The target was a lattice parameter c of 15.45 Å, within 0.01 Å, for HfTaMoC3 (P-3m1), to be reached by choosing the pressure. The calculations were done with MACE-MPA-0 in MACE. The calculations could be set up only at the following settings: 0, 5, 10, 15 and 20 GPa.

The starting point was 0 GPa, where the value came out as 15.60 Å. The value so far was too high. Since pressure usually shortens the lattice parameters, the next run used 10 GPa, which gave 15.45 Å. The result matched the target of 15.45 Å within the tolerance, and no further runs were made.